### Which of the crystals that contain boron came closest to the wanted transverse speed of sound

Which of 10 crystals that contain boron had a transverse speed of sound of 3.851 km/s, within 0.200 km/s? To find out, we calculated the transverse speed of sound of one candidate at a time, using AM05 in VASP 6.6.1.

Before starting, we collected the mean nearest-neighbour distance of every candidate from earlier calculations, as shown in the following table.

\begin{tabular}{lrr}
\hline
candidate & structure & mean nearest-neighbour distance (Å) \\
\hline
B3PN2 & Imm2 & 1.6399 \\
CaB6 & Pm-3m & 1.8625 \\
B4SbAs3 & P-43m & 2.1063 \\
B4Sb3As & P-43m & 2.1694 \\
B3PN2 & I-4m2 & 1.6683 \\
BAs & zinc blende & 2.0678 \\
B2SbAs & P-4m2 & 2.1399 \\
LaB6 & Pm-3m & 1.8464 \\
BSb & zinc blende & 2.2657 \\
BaB6 & Pm-3m & 1.9344 \\
\hline
\end{tabular}

Our choice was guided by earlier results for crystals that contain boron. In those, a larger mean nearest-neighbour distance had mostly come with a lower transverse speed of sound.

1. We began with B3PN2 (I-4m2) and obtained a transverse speed of sound of 8.727 km/s.
2. Too high. We moved to a crystal with a larger mean nearest-neighbour distance and chose BSb, at 2.2657 Å. Its result was 3.752 km/s.

Since this matched the target of 3.851 km/s closely enough, we had found the crystal we wanted.